Which of 13 crystals of space group I-42m that contain phosphorus has a formation energy of −0.194 eV/atom, within 0.010 eV/atom, was determined by calculating the formation energy of the candidates one by one with PBEsol in the unnamed plane-wave code. Values of the mean atomic mass, available for all candidates beforehand, are collected below.

```
candidate  mean atomic mass (u)
Al4SbAsP2                 45.82
Cu2PS4                    40.90
Cu2AgPSe4                 72.73
Re3P                     147.40
Ag3PS4                    60.35
BeAl2SiP4                 26.87
Cr3P                      46.74
Cu3PS4                    43.73
Mo3P                      79.71
AlFe6PN2                  42.10
Au3PS4                    93.77
In4SbAsP2                 89.74
W3P                      145.62
```

Earlier results for crystals of space group I-42m that contain phosphorus show that those with a higher mean atomic mass mostly have a higher formation energy. This trend was used to guide the choice of candidates. For Cr3P, the first candidate, the formation energy was calculated as −0.406 eV/atom. As the value was too low, Au3PS4 was taken next because of its higher mean atomic mass of 93.77 u. A value of 0.025 eV/atom was obtained. According to a linear estimate, the target corresponded to a mean atomic mass of about 69.87 u. The next candidate was Cu2AgPSe4 (72.73 u), which gave −0.119 eV/atom. Fitting a straight line to the last two results pointed to a mean atomic mass of about 61.77 u. Next was Ag3PS4, with 60.35 u, the nearest available. Result: −0.191 eV/atom. This crystal matches the target of −0.194 eV/atom within the tolerance and was accordingly taken as the result of the search.